This section identifies a crystal among 12 crystals of space group I4/mmm whose shear modulus equals 133.1 GPa within 5.0 GPa. Each candidate is calculated in turn with PET-OMat-S in UPET 0.3.1. Earlier calculations provide the mean nearest-neighbour distance of each candidate, listed in the following table.

| candidate | mean nearest-neighbour distance (Å) |
|---|---|
| Y2Sc3N5 | 2.26 |
| GdFe2Ge2 | 2.51 |
| ZrFe2Sn2 | 2.71 |
| CsZr2P2 | 2.90 |
| Al2Ni5Pt | 2.55 |
| MgPb2Te2Se | 2.89 |
| YNi2P2C | 2.04 |
| Na3AuCl4 | 2.79 |
| ThNi2Si2 | 2.50 |
| ZrH2 | 2.08 |
| WGe2 | 2.70 |
| Ni3Ru2Si10 | 2.38 |

The choice of candidates follows a trend seen in earlier results for crystals of space group I4/mmm. In these, a larger mean nearest-neighbour distance usually comes with a lower shear modulus. Al2Ni5Pt comes first, with a calculated shear modulus of 83.9 GPa. The value falls short of the target. We therefore choose Y2Sc3N5, whose mean nearest-neighbour distance is smaller at 2.26 Å, and obtain 130.8 GPa. The crystal thus meets the target of 133.1 GPa, and no further candidate is needed.